### Choosing the share of Hg replaced by Zn for a target lattice parameter c in Hg3Te2S (P3m1)

This section looks for the share of Hg replaced by Zn that brings the lattice parameter c of Hg3Te2S (P3m1) to 10.7529 Å within 0.0400 Å. Each run is a PET-OMat-S calculation in UPET. You can pick from 0, 11.1, 44.4, 77.8 and 100 %, and no other settings are possible for the runs.

The first setting is 100 %, which gives 10.3000 Å. The first run, at the outermost setting, gave a value that is too low. With that, the search can only move in one direction. Next comes 77.8 %, with a result of 10.4852 Å. From the last two runs, a linear estimate puts the target at roughly 46 %. We run at 44.4 %, as close as we can get, and obtain 10.7720 Å. That falls within the tolerance, so the search is finished.